Searching among crystals that contain gallium for a chosen minimum direct gap

This search asks which of 12 crystals that contain gallium reaches a minimum direct gap of 0.462 eV, with a tolerance of 0.050 eV. The calculations use PBE+D3 in SIESTA and treat the candidates one by one.

The formation energy of each candidate is already known from earlier calculations, and the table below lists it.

| candidate | structure | formation energy (eV/atom) |
|---|---|---|
| AlGaInAs3 | Cm | -0.36 |
| Ga4TeSeS2 | P3m1 | -0.59 |
| AlGaInN3 | Cm | -0.73 |
| GaS | P6_3mc | -0.76 |
| AlGa5As6 | Cm | -0.38 |
| GaSe | P-6m2 | -0.63 |
| AlGa4As5 | I-4 | -0.40 |
| GaBiO3 | R-3c | -1.51 |
| GaIn3P4 | P-43m | -0.28 |
| Ga3In5Se5S3 | Pm | -0.60 |
| GaInSe2 | R3m | -0.58 |
| GaTe | P6_3mc | -0.37 |

To choose among the candidates, we rely on earlier results for crystals that contain gallium. In those, a higher formation energy has mostly been accompanied by a smaller minimum direct gap. For GaSe, the first candidate, the result is 0.680 eV. Since the result is too high, the next candidate should have a higher formation energy. Ga4TeSeS2, at -0.59 eV/atom, gives 0.397 eV. The result is too low. Following our rule, we turn to Ga3In5Se5S3, which has a lower formation energy of -0.60 eV/atom, and obtain 0.463 eV. This crystal therefore meets the target of 0.462 eV within the tolerance, and the search stops after three runs.